A sequence of runs with GFN1-xTB in tblite is carried out to identify the biaxial strain in the (001) plane at which the mean nearest-neighbour distance of Si2Ge3Sn (I-4m2) equals 2.4764 Å within 0.0010 Å. The settings considered here are restricted to -1.5, -0.75, 0, +0.75 and +1.5 %.

An initial run is made at 0 % and results in 2.4823 Å.

It is known that stretching a crystal usually moves its atoms apart. With the current value too high, the calculation was therefore repeated at -0.75 %, which yielded 2.4766 Å. This lies within the tolerance, and the search was concluded after two runs.